# Finding the biaxial strain in the (100) plane that gives Na3BN2 (P2_1/c) a chosen band gap

The question here is at which biaxial strain in the (100) plane the band gap of Na3BN2 (P2_1/c) reaches 2.347 eV, within 0.009 eV. We answer it with r2SCAN calculations in VASP 6.6.1. The settings we can run are -1.6, -0.8, 0, +0.8 and +1.6 %, and those are the only ones available to us.

We begin at 0 %, which gives 2.255 eV. The value is below the target, and one point doesn't show us the direction. A second run at +0.8 % gives 2.206 eV. From the last two runs, a linear estimate says about −1.50 %. We go to −1.6 %, as close as we can get, and the result is 2.341 eV. This result is close enough to the target of 2.347 eV, which ends the search.

For reference, the table collects all of those runs in sequence.

```
strain (%)  band gap (eV)
0                   2.255
0.8                 2.206
−1.6                2.341
```